For SnO2 (C2), the minimum direct gap should be 4.815 eV, within 0.005 eV. Which biaxial strain in the (001) plane gives this? PBE0@PBE calculations in GPAW are used to find out. All structures had been relaxed with PBEsol first. That is a different method from the one used here. The available settings are -2, -1, 0, +1 and +2 %, and no others.

First run: +1 %. Result: 4.748 eV.

The value is below the target. The direction is not yet known. A second run at +2 % gives 4.706 eV.

A linear estimate from the last two runs gives about −0.6 %. The closest setting we can use is −1 %. The result is 4.802 eV.

The direction was right, but the step was too short. So we go on to −2 %. The result is 4.816 eV.

This is within the tolerance of the target value. We stop here after four runs.

Exactly 4.815 eV would follow at about −1.93 %, by interpolation between the runs.

For reference, the table below shows each run in turn.

| strain (%) | minimum direct gap (eV) |
|---|---|
| 1 | 4.748 |
| 2 | 4.706 |
| −1 | 4.802 |
| −2 | 4.816 |